Searching among crystals that contain tin for a chosen density

Calculations with r2SCAN+D3(BJ) in VASP 6.6.1 are used to identify which of 14 crystals that contain tin reaches a density of 6.19 g/cm³, within 0.10 g/cm³. The candidates are treated one at a time.

For each candidate, the mean atomic mass is available in advance, as shown here.

| candidate | structure | mean atomic mass (u) |
|---|---|---|
| Nb2MoSnSe8 | Pmm2 | 86.0 |
| W2Sn2Te3S5 | P3m1 | 95.7 |
| Si4SnC5 | P3m1 | 29.1 |
| Sn5Se7S3 | P3m1 | 82.8 |
| SnS2 | P6_3/mmc | 60.9 |
| FeSn2C6N6 | P-3 | 30.0 |
| HfTaSnSe6 | P3m1 | 105.8 |
| SnF4 | I4/mmm | 38.9 |
| GeSnSe2S2 | P3m1 | 68.9 |
| Sn2TeSe3 | P-3m1 | 100.3 |
| SnH4N2F2 | C2/m | 21.0 |
| HfPtSnS6 | Cm | 76.1 |
| Ti2Sn2Se3S5 | Pm | 60.9 |
| CdSnS2 | R3m | 73.8 |

The choice of candidates is guided by a trend seen in earlier results for crystals that contain tin, in which a higher mean atomic mass is mostly accompanied by a higher density.

Calculated first, Sn5Se7S3 has a density of 5.45 g/cm³. The last result lies below the target, which points to a crystal with a higher mean atomic mass. W2Sn2Te3S5, at 95.7 u, produces 6.98 g/cm³. Linear estimation gives a mean atomic mass of about 89.0 u for the target. Among the candidates left, Nb2MoSnSe8 lies nearest at 86.0 u, and its result is 6.24 g/cm³. This crystal is therefore the one sought, and the search ends here.